I looked for the strain along [001] under uniaxial stress at which the density of ZrTa2Nb3N6 (Cm) comes to 10.58 g/cm³, within 0.01 g/cm³, using PBEsol in the unnamed code. The setup allows runs at -1.5, -0.75, 0, +0.75 and +1.5 % and at no other settings.

The first run, at 0 %, gives 10.62 g/cm³. The value so far is too high. Since stretching a crystal usually lowers its density, the next run was +1.5 %, which gave 10.54 g/cm³.

Drawing a straight line through the last two results puts the target near +0.75 %. I ran the nearest setting, +0.75 %, and got 10.58 g/cm³. The result is within the tolerance. The search is finished after three runs.